# The band gap of crystals of 5 elements: a targeted search

This page records a search among 10 crystals of 5 elements for a band gap of 0.4 eV (tolerance 0.1 eV). Each candidate was calculated individually with LDA as implemented in SIESTA. Structural relaxation was carried out beforehand with PBEsol, and the resulting structures were used without further change.

Each candidate is listed below together with its known mean atomic mass.

```
candidate       structure  mean atomic mass (u)
Na2Li2Ta3NbO12         R3                 44.38
NaLiAsPN4             I-4                 23.98
Ba2Sr2ZrHf3O12       P4mm                 63.43
ZrHfTiMoO8             P2                 45.13
MnFe3CoNiPt2         Pmm2                 91.28
RbGa2TlTe2Se2        F222                105.30
AlGaIn2As3P            Cm                 72.76
BaSrZn2S2O2          Amm2                 56.48
Mg4Si2GeSnO12          P1                 26.84
YScSi3N4O3           Cmm2                 26.85
```

In earlier results for crystals of 5 elements, crystals with a higher mean atomic mass have mostly shown a smaller band gap. This observation is used to choose among the candidates.

The search begins with BaSrZn2S2O2, which gives 2.2 eV.

To lower the result, a candidate with a higher mean atomic mass is needed. MnFe3CoNiPt2, at 91.28 u, gives 0.0 eV.

The value lies below the target. AlGaIn2As3P, whose mean atomic mass is lower at 72.76 u, is therefore calculated next and gives 0.4 eV.

This is the crystal that was looked for, and the search concludes after three runs.